For YAl2InN4 (P-42m), the goal is a density of 4.802 g/cm³, with a tolerance of 0.005 g/cm³. The setting to vary is the biaxial strain in the (110) plane, and each run is a PET-OMAD-S calculation in UPET. The available runs cover 0, +0.5, +1 and +1.5 % and nothing in between.

We start at +1 % and obtain 4.831 g/cm³. So far the result is too high, and stretching a crystal usually lowers its density. That points the search toward +1.5 %, where the value becomes 4.800 g/cm³. With the target reached within the tolerance, no further runs are needed. In total the search took two runs.